Si5Ge2Pb5 (P3m1): setting the mean nearest-neighbour distance by pressure

Our goal here: a mean nearest-neighbour distance of 2.47 Å for Si5Ge2Pb5 (P3m1), within 0.01 Å, by choosing the right pressure. All runs are done with LDA in VASP. You can pick from 0, 2, 4, 6 and 8 GPa, and no other settings are possible for the runs.

The first setting is 0 GPa, which gives 2.58 Å.

A value that is too high has to be corrected, and because pressure usually brings the atoms closer together, the correction means going to 2 GPa. That run gives 2.55 Å.

From the last two runs, a linear estimate puts the target at roughly 7.3 GPa. We run at 8 GPa, as close as we can get, and obtain 2.47 Å.

That falls within the tolerance, so the search is finished.

For reference, here are all of the runs in the order they were carried out.

| pressure (GPa) | mean nearest-neighbour distance (Å) |
|---|---|
| 0 | 2.58 |
| 2 | 2.55 |
| 8 | 2.47 |